Finding the biaxial strain in the (0001) plane that gives MgZnSe2 (P3m1) a chosen maximum zone-centre phonon frequency without LO shift

We want to find the biaxial strain in the (0001) plane at which MgZnSe2 (P3m1) has a maximum zone-centre phonon frequency without LO shift of 287 cm⁻¹, within 1 cm⁻¹. To find it, we use calculations with PBEsol, carried out in Quantum ESPRESSO. Calculations are available only at the following settings: -1.6, -0.8, 0, +0.8 and +1.6 %.

The first run, at 0 %, gives 292 cm⁻¹. The value is too high. Since one run cannot tell us in which direction to move, we try a second setting, +0.8 %, and obtain 289 cm⁻¹.

If we draw a straight line through the last two results, it meets the target near +1.33 %. We run at +1.6 %, the closest setting available, and obtain 286 cm⁻¹. At +1.6 % we obtain 286 cm⁻¹, which meets the target. In total the search needed three runs.